## Screening crystals that contain silver for a target mean nearest-neighbour distance

Which of 15 crystals that contain silver has a mean nearest-neighbour distance of 1.97 Å, within 0.04 Å? We calculate the mean nearest-neighbour distance one candidate at a time with LDA in VASP. The mean atomic mass of each candidate is already known and listed below.

| candidate | structure | mean atomic mass (u) |
|---|---|---|
| CaAgAs | P6_3/mmc | 74 |
| Sc4Al2CuAg | P4/mmm | 51 |
| Na4Ag4TeSe2S | I4mm | 70 |
| Al4Ni2CuAg | P4/mmm | 50 |
| LiNb2AgO6 | R3 | 40 |
| Cu5AgCl6 | P3m1 | 53 |
| Al2AgAu | Cmmm | 90 |
| AlGaAg2O4 | R-3m | 47 |
| AgAuSn8 | C222 | 125 |
| CdAg3 | I4/mmm | 109 |
| Al4Ni2AgRh | P4/mmm | 55 |
| Na2Ag2SeS | P4mm | 62 |
| Ag3Hg | Cu3Au type | 131 |
| Ag2Se | antifluorite | 98 |
| NiCu2Ag | P4/mmm | 73 |

Guided by earlier results for crystals that contain silver, in which the mean nearest-neighbour distance is mostly larger where the mean atomic mass is higher, the search proceeds accordingly.

The search begins with Al4Ni2AgRh. Its calculated mean nearest-neighbour distance is 2.54 Å. The value is too high. Next comes LiNb2AgO6, with a lower mean atomic mass of 40 u, giving 1.97 Å. With the target of 1.97 Å met, this crystal is the one sought, found after two runs.